## Screening crystals of four elements by volume per atom

Among 8 crystals of four elements, we want the one that reaches a volume per atom of 14.461 Å³, within 0.900 Å³. We compute the volume per atom with PW91 in SIESTA 5.4.2, one crystal after another.

The mean atomic mass is known for each crystal, and we list it below:

```json
[
  {"candidate": "YScAl2N4", "structure": "Pm", "mean atomic mass (u)": 30.48},
  {"candidate": "NaLaTi2O6", "structure": "P4/mmm", "mean atomic mass (u)": 35.36},
  {"candidate": "ZrSnPb2O6", "structure": "R3m", "mean atomic mass (u)": 72.03},
  {"candidate": "Cs2Rb2Se3S3", "structure": "Cm", "mean atomic mass (u)": 76.98},
  {"candidate": "Sr2HfPbO6", "structure": "I4/m", "mean atomic mass (u)": 65.69},
  {"candidate": "Cu2AuAsS4", "structure": "P-42m", "mean atomic mass (u)": 65.90},
  {"candidate": "Cs2Pb2Br3Cl3", "structure": "P-4m2", "mean atomic mass (u)": 102.63},
  {"candidate": "CsYCdN2", "structure": "P-4m2", "mean atomic mass (u)": 72.45}
]
```

We lean on a trend from earlier results. In crystals of four elements, the ones with a higher mean atomic mass mostly show a larger volume per atom, and that tells us where to look.

We try Cu2AuAsS4 first and find 20.500 Å³. That is too high, so we pick a crystal with a lower mean atomic mass: NaLaTi2O6, at 35.36 u, which gives 11.964 Å³. The result is below the target, so we go for a higher mean atomic mass. With Sr2HfPbO6, at 65.69 u, we get 14.741 Å³. This crystal meets 14.461 Å³, and we need to look no further.